### Looking among crystals that contain germanium for one with the wanted effective hole mass

We want to find, among 12 crystals that contain germanium, one with an effective hole mass of 1.23 mₑ, give or take 0.07 mₑ. I calculate the effective hole mass with PBEsol in the unnamed code for one candidate after the other. For reference, these are the band gaps of the candidates, known from earlier calculations:

```
candidate         band gap (eV)
Mg2SiGeP4 (I-4)             1.3
Ba2ZrGeO6 (Amm2)            2.1
GeO2 (P4_2/mnm)             1.6
Ge2SiN4 (P2_1/m)            2.9
HfGeO4 (Cmmm)               1.6
K2Ag2SiGeO6 (C2)            1.2
Ge3C5 (P-43m)               1.2
Si7Ge3 (Imm2)               0.3
SiGe5 (Imm2)                0.3
GaInGeO4 (R3m)              0.8
Ti3GeO8 (C2/m)              1.4
Mg2Ge2AsP3 (C2)             1.2
```

Earlier results for crystals that contain germanium show that those with a larger band gap mostly have a larger effective hole mass, so I used that to guide the choice.

First came Mg2Ge2AsP3. Its effective hole mass came out at 0.24 mₑ. Too low, so the search moved to a larger band gap. The next candidate, Ba2ZrGeO6 with 2.1 eV, gave 1.45 mₑ. Since the result is above the target, I moved to a smaller band gap and took GeO2 (1.6 eV), which gave 1.27 mₑ. That matches the target of 1.23 mₑ within the tolerance, so this is the crystal I was looking for. It took three runs to find it.